### Dependence of the volume per atom of BaSrZr2O6 (Imm2) on biaxial strain in the (010) plane

For BaSrZr2O6 (Imm2), the biaxial strain in the (010) plane is sought that gives a volume per atom of 13.60 Å³, with a tolerance of 0.03 Å³. All runs use PBEsol in Quantum ESPRESSO 7.5. Only the settings -3, -2, -1 and 0 % are available for the calculations.

First setting: 0 %. Result: 14.18 Å³.

The current result is too high. It is known that stretching a crystal usually gives it more volume, so the search moves to -1 %, where the value is 13.98 Å³.

Estimate (straight line through the last two runs): about -2.9 %. Next run at -3 %, nearest available. Result: 13.61 Å³.

This meets the target of 13.60 Å³ within the tolerance, and the search stops here.